Task for GaInAsP (R3m): tune the strain along [0001] under uniaxial stress until the mean nearest-neighbour distance hits 2.479 Å, within 0.001 Å. All runs use PBEsol in VASP 6.6.1. The setup allows runs at -0.75, 0, +0.75 and +1.5 % and at no other settings.

At 0 % the calculation returns 2.469 Å. We know that stretching a crystal usually moves its atoms apart. With the value too low, the next setting is +0.75 %, and it returns 2.476 Å.

Still short of the target after a step in the right direction. A run further on, at +1.5 %, gives 2.481 Å. No setting meets the target. The neighbouring settings +0.75 % and +1.5 % bracket 2.479 Å, yet both miss the tolerance. +1.5 % comes closest at 2.481 Å, and linear interpolation puts the target near +1.20 %.